The aim of this series of runs is to find the pressure at which the density of TiNbPb2O6 (P4/mmm) reaches 8.706 g/cm³, within 0.020 g/cm³. Each run is a PBEsol calculation in VASP 6.6.1. Calculations in this data set can be run only at 0, 2.5, 5 and 10 GPa, and no intermediate settings are available.

The search begins at 0 GPa, where the result is 8.555 g/cm³.

The value so far was too low, and since pressure raises the density, the search moved to 2.5 GPa, which gave 8.666 g/cm³.

Moving in the same direction as before, since the previous step fell short, the next run at 5 GPa yields 8.771 g/cm³.

No setting met the tolerance. 2.5 GPa and 5 GPa are neighbouring settings whose results lie on either side of the target of 8.706 g/cm³, but neither comes close enough. The closer of the two is 2.5 GPa, with 8.666 g/cm³, and a straight line between the two results reaches the target at about 3.5 GPa.